We sought the crystal among 12 crystals that contain zirconium whose volume per atom is 20.12 Å³, within 0.40 Å³. The volume per atom was calculated for one candidate at a time with PBE in VASP. The mean atomic mass of each candidate is already known and is listed below.

```
candidate   structure  mean atomic mass (u)
ZrPbSeO2       P4/mmm                 81.88
ZrTiO4       I4_1/amd                 33.85
Sc3Zr2Co     P6_3/mmc                 62.71
ZrAl6Fe6         Immm                 45.25
Zr3Mo3CN5        P3m1                 53.63
ZrHfS3O            Pm                 63.65
SrZrAl2O6       I-42m                 32.88
ZrTiN2           P3m1                 41.78
SrCaZrTiO6        I-4                 36.28
Ce2ZrO6        I4/mmm                 51.94
ZrHfS3O          Imma                 63.65
ZrHf3S8          Immm                 73.60
```

For crystals that contain zirconium, earlier results indicate that the volume per atom is mostly larger where the mean atomic mass is higher. The choice of candidates follows this trend.

ZrAl6Fe6 was calculated first and gave a volume per atom of 13.66 Å³. Since the value was below the target, we chose a crystal with a higher mean atomic mass. The choice was ZrHfS3O (Pm), at 63.65 u, which gave 19.77 Å³. It is therefore the crystal that was looked for. The search required two runs.